The aim here is to find the biaxial strain in the (001) plane at which the net spin moment per atom of KLaRu2O6 (P4/mmm) reaches 0.074 μB, within 0.006 μB. Calculations with PBEsol in VASP provide the answer. Because runs can only be performed at -2.25, -1.5, -0.75 and 0 %, the question comes down to choosing among these settings.

At 0 %, the opening run comes out at 0.056 μB. Since the opening run was already at an extreme setting and fell short, the search could only move in one direction from there. It turned next to −1.5 %, which yields 0.104 μB.

On a linear estimate, the target lies at about −0.56 %. The nearest setting that can be used is −0.75 %, and it gives 0.077 μB. That is within the tolerance, so the search ends there, after three runs.

Gathered in one place, the runs look like this, listed from first to last.

```
strain (%)	net moment per atom (μB)
0	0.056
-1.5	0.104
-0.75	0.077
```